Searching crystals of space group Cm for a chosen effective hole mass

To find which of 11 crystals of space group Cm reached an effective hole mass of 0.271 mₑ, within 0.040 mₑ, candidates were calculated singly with rev-vdW-DF2 in VASP 6.6.1. For each candidate, the band gap was known from previous calculations. These values are collected in the following table.

```
candidate,band gap (eV)
Mo4Te5Se2S,0.412
In2SeS,0.776
WMoSeS3,0.908
Ga4Te2SeS,0.404
Ga2SeS,0.887
Sn3Bi6Te11Se,0.378
W2MoSe2S4,0.945
Al2SeS,1.546
WTeS,0.866
Zr2Se3S,0.296
MgPbSe2,0.617
```

This rule held for crystals of space group Cm in earlier results: those with a larger band gap mostly had a larger effective hole mass. It shaped the order of the search.

The calculation for MgPbSe2, the first candidate, gave 0.175 mₑ.

With the result too low, the next pick was In2SeS, whose band gap was larger at 0.776 eV. It gave 0.304 mₑ.

In2SeS gave 0.304 mₑ, close enough to 0.271 mₑ. In all, two runs were needed.